For LiTa2AgO6 (R3), the biaxial strain in the (0001) plane required to bring the volume per atom to 11.67 Å³, within 0.03 Å³, was established by a series of PBE calculations with VASP. Runs can be performed only at the settings -3, -2, -1 and 0 %, and no intermediate values are accessible.

At -3 %, a value of 11.43 Å³ was obtained. The value obtained so far was too low. Since stretching a crystal usually gives it more volume, the search moved to -1 %, which gave 11.73 Å³. Since the target is bracketed by the runs at -3 % and -1 %, a run at -2 %, between the two, was performed, yielding 11.58 Å³. No setting was found that meets the tolerance. The results for -2 % and -1 %, two neighbouring settings, lie on either side of 11.67 Å³. With 11.73 Å³, -1 % comes closest. Interpolating linearly between the two results gives an estimate of about -1.4 %.